Searching among crystals of space group Pmmm for a crystal with a set density of states near the Fermi level

Which of 14 crystals of space group Pmmm has a density of states near the Fermi level of 0.424 states/eV per atom, within 0.020 states/eV per atom? I calculate the density of states near the Fermi level with rev-vdW-DF2 in CP2K 2026.2, one candidate at a time. For each candidate, the volume per atom from earlier calculations is:

```
candidate	volume per atom (Å³)
ZrMoSiGe	16.8
Hf2VWSi4	15.6
HfTiNb2Si4	16.1
Ti2AlCu	15.1
Hf2SiGe	18.4
NiRu3	13.1
Ta4Si3Ge	16.0
V2SiGe	13.8
TiTaSiGe	15.9
Hf2NbVSi4	16.0
Nb2AlCu	16.0
TiNbGa2	16.0
Ti2SiGe	15.5
Hf2TaVSi4	16.0
```

In earlier results for crystals of space group Pmmm, the density of states near the Fermi level mostly went down when the volume per atom went up. This guides the search.

I start with Nb2AlCu, which gives 0.665 states/eV per atom. Too high, so I move to a larger volume per atom and pick ZrMoSiGe (16.8 Å³). The result is 0.575 states/eV per atom. Drawing a straight line through the last two points, I expect the target near a volume per atom of 18.1 Å³. I take Hf2SiGe, at 18.4 Å³ the nearest one left, and get 0.430 states/eV per atom. With this crystal the search is complete after three runs.